## AlGa2InO6 (R3): setting the band gap by varying the strain along [1-100] under uniaxial stress

A band gap of 2.480 eV, within 0.009 eV, is targeted for AlGa2InO6 (R3) by varying the strain along [1-100] under uniaxial stress. All runs were made in SIESTA with PBEsol. It should be kept in mind that calculations are possible at -3, -1.5, 0, +1.5 and +3 % and at no other settings.

At 0 %, a value of 2.560 eV is obtained. This is too high, and from one run the direction to go is not known, so a second run is made at −1.5 %. It gives 2.590 eV. A straight line through the last two runs reaches the target at about +4.0 %. The nearest available setting is +3 %, which gives 2.402 eV. The linear estimate based on the last two points is about +1.1 %. Since +1.5 % is the nearest setting that can be used, it was run next and yields 2.486 eV. The result is close enough to the target of 2.480 eV, and four runs were needed in total.